### Matching a required mean nearest-neighbour distance among crystals that contain platinum

The search is for a crystal among 10 crystals that contain platinum whose mean nearest-neighbour distance is 2.574 Å, within 0.010 Å. Candidates are calculated one at a time with PBE in SIESTA 5.4.2.

The candidates and their known mean atomic masses are as follows.

```
candidate         mean atomic mass (u)
GaPt6Pb (P4/mmm)                 180.9
Ag2Au2Pt (P2/c)                  161.0
FeNiPtMo (P4mm)                  101.4
PtGe (NiAs type)                 133.9
Cs2PtCl6 (Fm-3m)                  74.8
Al2CuPt (P-3m1)                   78.1
CoNiCuPt (Pmmm)                   94.1
Zn3Ga2Pt3 (Pmm2)                 115.1
Cs2PtI6 (Fm-3m)                  135.8
Ca2ZrPtO6 (C2/m)                  46.2
```

Previous results for crystals that contain platinum show mean atomic mass and mean nearest-neighbour distance rising mostly together, those with a higher mean atomic mass having a larger mean nearest-neighbour distance. This guides the selection. The search starts with CoNiCuPt, which gives 2.593 Å. To bring the value down, a crystal with a lower mean atomic mass is needed. Al2CuPt, with 78.1 u, gives 2.573 Å. This crystal is therefore the one sought, and the search ends.